**Finding the biaxial strain in the (111) plane at which ScS (rock salt) reaches a wanted density**

Using the unnamed code with PBEsol, we search for the biaxial strain in the (111) plane at which the density of ScS (rock salt) equals 3.65 g/cm³, allowing 0.01 g/cm³. Runs can be performed at 0, +1, +2 and +3 %, but not at any intermediate setting.

At 0 %, the first result is 3.75 g/cm³. Because stretching a crystal usually lowers its density, a value that is too high points toward +1 %. That run gives 3.72 g/cm³. The last two runs suggest, on a straight line, a setting of about +3.3 %. We use +3 % and get 3.65 g/cm³. This matches the target of 3.65 g/cm³ within the tolerance, so the search ends.

Below is a summary of every run so far, listed in the order they were done.

| strain (%) | density (g/cm³) |
|---|---|
| 0 | 3.75 |
| 1 | 3.72 |
| 3 | 3.65 |